**Adjusting biaxial strain in the (001) plane to obtain a given birefringence for ZnS (zinc blende)**

Aim: the biaxial strain in the (001) plane that brings the birefringence of ZnS (zinc blende) to -0.016, within 0.003. Method: LDA in VASP. The set of settings I can compute is fixed to -2, -1, 0 and +1 %, and no other setting can be checked.

My first calculation is at 0 %, with a result of 0.000. Too high so far. Since a single point does not tell me the direction, I run at -2 % as well and obtain 0.038. From a straight line through the last two results, I expect the target near +0.8 %. At +1 %, the nearest setting I can use, the result is -0.018. The result lies within the tolerance. I end the search after three runs.

The following table records each of the runs above, in the order in which they were made.

```
strain (%),"birefringence, extraordinary less ordinary index"
0,0.000
-2,0.038
1,-0.018
```